We sought, among 10 films that contain gallium, one with an ionisation energy of 5.96 eV, within 0.05 eV. The ionisation energy was calculated for one candidate at a time, using PBE in VASP. Structural relaxation had been carried out beforehand with PBEsol.

The band gap of each candidate, known from earlier calculations, is listed in the following table.

\begin{tabular}{lrrr}
\hline
candidate & crystal structure & film & band gap (eV) \\
\hline
Al5Ga3B2N10(11-20) & – & 8 Å, B at the surface & 2.218 \\
Ga2O3(100) & C2/m & 17.9 Å & 2.245 \\
Sc2AlGaN4(110) & P4/mmm & 10.8 Å & 0.430 \\
GaInP2(110) & I-42d & 6.0 Å & 0.593 \\
GaIn3N4(10-10) & – & 12 Å, Ga at the surface & 0.361 \\
Li2AlGaO4(010) & C2/m & 7.1 Å & 2.670 \\
LaGaO3(100) & Pnma & 8.3 Å & 2.690 \\
AlGa2As3(010) & Imm2 & 18.1 Å & 0.870 \\
AlGa2Sb2As(010) & Imm2 & 8.5 Å & 0.655 \\
LiGaS2(11-20) & P3m1 & 15.2 Å & 1.438 \\
\hline
\end{tabular}

The choice of the next candidate was based on earlier results for films that contain gallium, in which a larger band gap mostly accompanies a higher ionisation energy.

With Sc2AlGaN4(110) as the first candidate, the ionisation energy is 3.73 eV.

Next, LaGaO3(100) was chosen for its larger band gap of 2.690 eV, since the previous value was too low. It yields 5.98 eV.

With this result within the tolerance, the crystal meets the target of 5.96 eV, and no further candidates were examined.